## Finding the pressure that gives SiO2 (I-42d) a chosen band gap

The task here is to find the pressure that brings the band gap of SiO2 (I-42d) to 6.070 eV, with a tolerance of 0.030 eV. The answer comes from calculations with PBE using Quantum ESPRESSO. Calculations are available only at the following settings: 0, 2.5, 5 and 7.5 GPa.

The search begins at 7.5 GPa, where the result is 6.347 eV. Since the first run already sat at one end of the range of settings and its value was too high, the remaining candidates all lie on one side of it. Of these, 5 GPa comes next, and it gives 6.280 eV.

The last step went the right way but not far enough, so the next run is at 2.5 GPa, further on. It gives 6.073 eV. The search therefore ends after three runs, since the result is within the tolerance.